Which of 9 crystals of four elements has a Young's modulus of 274.1 GPa, within 9.0 GPa? The Young's modulus is calculated for one candidate at a time with MACE-MPA-0 in MACE 0.3.16. For each candidate, earlier calculations provide the volume per atom:

\begin{tabular}{lr}
\hline
candidate & volume per atom (Å³) \\
\hline
ZrHfTi2N4 (Pmmm) & 10.9 \\
Pt5RuSiGe2 (Pm) & 15.2 \\
La2AgAu4Pb (R-3m) & 24.1 \\
Al5NiPt2Ru2 (P4mm) & 13.7 \\
YScSi2O7 (C2/c) & 12.7 \\
Ba6GeSnO2 (Fm-3m) & 32.3 \\
Co3NiSi3Ge (R3) & 11.2 \\
Hf3Co3SiGe2 (P-6) & 15.0 \\
SrSc2B2O7 (R32) & 17.0 \\
\hline
\end{tabular}

For crystals of four elements, earlier results point to a trend: a larger volume per atom mostly comes with a lower Young's modulus. The choice of candidates follows it. The search begins with SrSc2B2O7, which gives 53.1 GPa. For ZrHfTi2N4, chosen for its smaller volume per atom of 10.9 Å³ after a result that was too low, the calculation gives 337.2 GPa. A straight line through the last two results puts the target at a volume per atom of about 12.3 Å³. Of the candidates left, YScSi2O7 comes nearest (12.7 Å³), and it gives 160.7 GPa. The last two results, joined by a straight line, point to a volume per atom of about 11.5 Å³. Taking Co3NiSi3Ge (11.2 Å³), the closest remaining, gives 255.3 GPa. After four runs, the search ends without a match. The results and the guiding rule place the volume per atom of the wanted crystal between 10.9 Å³ and 11.2 Å³, but no candidate not yet tried lies in that interval. Closest result: Co3NiSi3Ge, with 255.3 GPa.